For LuScO3 (P3m1), the minimum direct gap depends on the biaxial strain in the (0001) plane. The aim is to find the setting that gives 3.88 eV within a tolerance of 0.01 eV, and PBE calculations in FLEUR MaX-R8.1 are used for this. Prior to these calculations, each crystal structure was relaxed with PBEsol. Only a limited set of settings is available for the calculations, namely 0, +0.8, +1.6 and +2.4 %.

At 0 %, the calculation yields 3.99 eV.

A result that is too high was obtained at the extreme setting used first. Hence only the settings on the remaining side need be considered. With +1.6 %, the value 3.93 eV is found.

A straight line through the last two runs reaches the target at about +2.93 %. The nearest available setting is +2.4 %, which gives 3.88 eV.

The target of 3.88 eV is thus met within the tolerance, and the search is complete after three runs.

The runs are collected in the following table, in the order in which they were made.

| strain (%) | minimum direct gap (eV) |
|---|---|
| 0 | 3.99 |
| 1.6 | 3.93 |
| 2.4 | 3.88 |